At which biaxial strain in the (001) plane does the minimum direct gap of HfTi2GeO8 (P2) reach 2.485 eV, within 0.010 eV? Calculations with PBE in GPAW are used to find it. Before these calculations, all structures were relaxed with r2SCAN. No settings other than -1.2, 0, +1.2 and +2.4 % can be run.

At 0 %, the result is 2.663 eV. This is above the target. One run does not show which way to go, so a second run is made at -1.2 %. It gives 2.768 eV. From the last two runs, a linear estimate gives roughly +2.0 %. The closest setting that can be used is +2.4 %. It yields 2.485 eV. This matches the target within tolerance. Three runs in total.